Among 15 crystals that contain nitrogen, one is sought whose effective hole mass lies within 0.06 mₑ of 0.32 mₑ. The effective hole mass is obtained candidate by candidate from PBEsol calculations in VASP.

The following table gives, for each candidate, the band gap as found in earlier calculations.

| candidate | structure | band gap (eV) |
|---|---|---|
| Y3Sc2In3N8 | Cm | 1.094 |
| YGa5N6 | Cm | 1.591 |
| Ca6SbPN2 | P4/mmm | 0.472 |
| Sc3BiN4 | C2/m | 0.561 |
| Cd2SiGeN4 | P2_1 | 1.381 |
| BeAgN | P2_1/c | 1.101 |
| Sc3Al2InN6 | P31m | 2.120 |
| YAlGa2N4 | I-4 | 2.012 |
| Al3In5N8 | P3m1 | 0.498 |
| SiGeSn2N4 | Cm | 0.635 |
| Sc4GaN5 | R3m | 2.456 |
| Zr3Hf3SN6O2 | Cm | 1.178 |
| Sc3Al2InN6 | Amm2 | 1.408 |
| YAlB2N4 | P3m1 | 0.967 |
| ScAl2In3N6 | P31m | 1.295 |

Earlier results for crystals that contain nitrogen show that those with a larger band gap mostly have a larger effective hole mass. This guides the choice of candidate. Starting with Cd2SiGeN4, one obtains 1.11 mₑ. The result exceeds the target. The next candidate is therefore Sc3BiN4, whose band gap is smaller at 0.561 eV, and it yields 0.40 mₑ. The value lies above the target, so Ca6SbPN2, whose band gap of 0.472 eV is smaller, is calculated next, giving 0.18 mₑ. The value lies below the target, so Al3In5N8, whose band gap of 0.498 eV is larger, is calculated next, giving 0.31 mₑ. That result is within the tolerance, and this crystal is therefore the one sought.